Exercise: adjusting the share of Zr replaced by Y to set the gap between filled and empty levels of ZrO2 (C2/m)

Using VASP 6.6.1 with PBE, we search for the share of Zr replaced by Y at which the gap between filled and empty levels of ZrO2 (C2/m) equals 0.1 eV within 0.1 eV. Calculations can only be run at the following settings: 0, 8.33, 12.5 and 25 %.

Starting at 8.33 %, we obtain 0.4 eV. The value is too high. A second run, at 0 %, is needed to see which direction helps, and it gives 4.4 eV. That moved the value away from the target. We therefore try the other side, at 12.5 %, and obtain 0.3 eV. We are getting closer but have not yet reached the target. A run further on, at 25 %, gives 0.0 eV. This is within the tolerance, so the search stops here.